This search goes through 10 crystals of three elements until one reaches a formation energy of -2.462 eV/atom within 0.100 eV/atom. Calculations use r2SCAN in the unnamed code, one candidate at a time.

Previous calculations provide the mean nearest-neighbour distance of every candidate, as listed below.

```
candidate  structure  mean nearest-neighbour distance (Å)
Ta2NbP3        P-62c                               2.4313
AuBiF4          Cmmm                               2.2849
Ti3TaMn4        C2/m                               2.5657
FeRuTe4         P2/m                               2.5808
NbRuGe         P-6m2                               2.5981
NbInO4          P2/c                               1.9548
Si3GeO8           C2                               1.6251
ThCoAu      P6_3/mmc                               2.7512
AlIn5As6          Cm                               2.5781
Sr6ZrO8        Fm-3m                               2.3516
```

For crystals of three elements, earlier results link a larger mean nearest-neighbour distance to a higher formation energy in most cases. This trend guides which candidate is tried next. First, FeRuTe4 is calculated, giving a formation energy of -0.225 eV/atom. The result is above the target. We move to a smaller mean nearest-neighbour distance and try Si3GeO8 (1.6251 Å), which gives -2.692 eV/atom. Below the target, so the search turns to a larger mean nearest-neighbour distance. NbInO4, at 1.9548 Å, yields -2.511 eV/atom. This is the crystal the search was looking for.